**Finding the biaxial strain in the (100) plane that gives ThPt2Si2 (I4/mmm) a chosen maximum zone-centre phonon frequency without LO shift**

What biaxial strain in the (100) plane brings the maximum zone-centre phonon frequency without LO shift of ThPt2Si2 (I4/mmm) to 448.13 cm⁻¹? We accept anything within 3.00 cm⁻¹ and find it with PBEsol calculations in the unnamed code. Keep in mind that runs are possible only at -3.6, -2.4, -1.2 and 0 %, and at no other setting.

First we try -3.6 %. The result is 483.93 cm⁻¹.

Since the first run sat at one end of the range and its value was already too high, there is only one direction left to go. So we move to -2.4 %, which gives 465.74 cm⁻¹.

A straight line through the last two runs reaches the target at about -1.2 %. The nearest setting we can use is -1.2 %, and it gives 447.29 cm⁻¹.

Close enough, so no further runs are needed.

Every run mentioned so far appears in the table below, earliest first.

| strain (%) | max. phonon at Γ, no LO shift (cm⁻¹) |
|---|---|
| -3.6 | 483.93 |
| -2.4 | 465.74 |
| -1.2 | 447.29 |